Screening crystals of three elements for a target density

Among 11 crystals of three elements, we seek one whose density equals 13.7 g/cm³ within 0.4 g/cm³, evaluating the candidates one after another with PBEsol in VASP.

For each candidate, the mean atomic mass is already available, as shown in the following table.

```
candidate             mean atomic mass (u)
ScAgSn (P-62m)                          91
AgRu3Si2 (P6/mmm)                       78
EuAl3Ga (I-4m2)                         61
GaAlN2 (Pca2_1)                         31
ZrSi3O8 (Immm)                          25
AlGaC (half-Heusler)                    36
ZrClF (P6_3/mmc)                        49
Hf2CN (Pmmn)                            96
ScInN2 (R3m)                            47
Hf2Sb2O7 (Fd-3m)                        65
HfWC2 (R-3m)                            97
```

Previous results for crystals of three elements suggest that their density mostly rises with the mean atomic mass, being higher where the mean atomic mass is higher. This relation guided which candidates were tried.

1. We begin with ZrClF, which gives 3.6 g/cm³.
2. To raise the result, we choose a crystal with a higher mean atomic mass, HfWC2 at 97 u, which gives 14.5 g/cm³.
3. Following a linear estimate of about 93 u for the mean atomic mass, we choose ScAgSn, the closest remaining candidate at 91 u, and obtain 7.3 g/cm³.
4. A straight line through the last two results puts the target at a mean atomic mass of about 96 u. Of the remaining candidates, Hf2CN comes closest (96 u), and it gives 13.5 g/cm³.

This is the crystal that was sought, and the search ends here.